**Which strain along [110] under uniaxial stress gives SrHfO3 (I4/mcm) the right band gap**

At which strain along [110] under uniaxial stress does SrHfO3 (I4/mcm) reach a band gap of 7.141 eV, within 0.005 eV? We answer that by running GLLB-SC calculations in GPAW. The structures themselves were relaxed beforehand with HSE06. The runs are limited to -1.5, -0.75, 0, +0.75 and +1.5 %, with nothing in between.

Starting at 0 %, we get 7.182 eV.

The value is above the target, but one run doesn't tell us which way to move. At +0.75 % we get 7.140 eV.

That's within the tolerance of the target, so we can stop here.

For the record, interpolation between the runs puts exactly 7.141 eV at about +0.732 %.